A crystal with the wanted maximum zone-centre phonon frequency without LO shift among crystals of the CsCl type

Among 10 crystals of the CsCl type, I look for one with a maximum zone-centre phonon frequency without LO shift of 233.88 cm⁻¹, within 7.00 cm⁻¹, calculating one candidate at a time with PBE in the unnamed plane-wave code.

The table below lists the mean nearest-neighbour distance of each candidate from earlier calculations.

| candidate | mean nearest-neighbour distance (Å) |
|---|---|
| AlRu | 2.60 |
| CoSi | 2.41 |
| MnPd | 2.70 |
| MnNi | 2.53 |
| AgMo | 2.79 |
| MnPt | 2.71 |
| ZnNi | 2.50 |
| CsAu | 3.79 |
| SrHg | 3.47 |
| AgRe | 2.74 |

Among crystals of the CsCl type, a larger mean nearest-neighbour distance mostly goes with a lower maximum zone-centre phonon frequency without LO shift, according to earlier results. That guides which candidate I try.

The first candidate is AgRe, with a maximum zone-centre phonon frequency without LO shift of 191.78 cm⁻¹. The result falls short, so a crystal with a smaller mean nearest-neighbour distance comes next. For ZnNi (2.50 Å) I get 233.85 cm⁻¹. This lies within the tolerance, so the search ends with this crystal after two runs.